The aim is to find the share of H replaced by O at which ScH2 (fluorite) has a density of states near the Fermi level of 0.243 states/eV per atom to within 0.002 states/eV per atom, using LDA in CP2K 2026.2. All structures were relaxed with r2SCAN before these calculations. Calculations can only be run at the following settings: 0, 3.12, 6.25 and 12.5 %.

The first run, at 6.25 %, gives 0.262 states/eV per atom.

Too high, but a single run gives no direction, so we added a run at 0 %. It gives 0.243 states/eV per atom.

That falls within the tolerance, which ends the search after two runs.